Task: find the pressure that gives Rb2S (antifluorite) a minimum direct gap of 4.39 eV, within 0.04 eV. The answer comes from G0W0@PBEsol calculations done in VASP 6.6.1. The structures come from an earlier relaxation with PBEsol. Runs can only be done at 0, 2, 4 and 6 GPa.

The search starts at 0 GPa. The result is 4.03 eV. An end setting was tried first, and the value it gave lies below the target. The remaining candidates are therefore all on one side. 4 GPa is next and yields 4.61 eV. A straight line through the last two runs reaches the target at about 2.5 GPa. The nearest available setting is 2 GPa, which gives 4.37 eV. That meets the target within the tolerance, so the search finishes with three runs.